**Selection of a crystal from single layers for a set effective hole mass**

Among 10 single layers, a crystal with an effective hole mass of 0.20 mₑ, to within 0.01 mₑ, was sought. Candidates were calculated one after another with LDA, using SIESTA. Previously calculated values of the minimum direct gap for the candidates were as follows.

```
candidate  minimum direct gap (eV)
GeAs                           1.6
Zr3TeSeS4                      1.0
In4Te2SeS                      1.5
WS2                            2.0
Hf3TeSeS4                      1.2
GeS                            1.3
WMoSe4                         1.6
HfIN                           2.1
PtSnSe2S2                      1.4
HfSeS                          1.4
```

The choice of candidates was guided by earlier results for single layers, in which the effective hole mass was mostly larger where the minimum direct gap was larger.

1. The first calculation, for PtSnSe2S2, yielded 0.48 mₑ.
2. The value lay above the target, so the search moved to a smaller minimum direct gap. For Zr3TeSeS4, with 1.0 eV, the calculation gave 0.20 mₑ.

With this result the search was complete, as the crystal met the target.